The task is to find, among 8 crystals that contain zirconium, a crystal with a minimum direct gap of 2.1 eV to within 0.1 eV. Each candidate is calculated in turn with G0W0@PBE in ABINIT. The crystal structures used here had been relaxed beforehand with a different method, PBEsol. Each candidate's mean atomic mass, already known, appears in the table below.

\begin{tabular}{lrr}
\hline
candidate & structure & mean atomic mass (u) \\
\hline
ZrO2 & fluorite & 41 \\
CaZrO3 & cubic perovskite & 36 \\
ZrCoAs & half-Heusler & 75 \\
ZrPtSi & half-Heusler & 105 \\
ZrSnO4 & Cmmm & 46 \\
ZrHfS4 & Cmmm & 66 \\
ZrGeO4 & Cmmm & 38 \\
ZrTiO4 & Cmmm & 34 \\
\hline
\end{tabular}

Earlier results for crystals that contain zirconium show that those with a higher mean atomic mass mostly have a smaller minimum direct gap, and this guided the choice of candidates.

The first candidate is ZrGeO4, whose minimum direct gap comes out as 2.8 eV. Since the result lies above the target, we turn to a crystal with a higher mean atomic mass, namely ZrO2 (41 u), which yields 5.3 eV. The result for ZrO2 runs against the rule of thumb and away from the target, indicating that the mean atomic mass does not fully determine it. The search proceeds. Since the result lies above the target, we turn to a crystal with a higher mean atomic mass, namely ZrCoAs (75 u), which yields 2.2 eV. Since this result lies within the tolerance, the crystal is the one sought, and no further candidates were needed.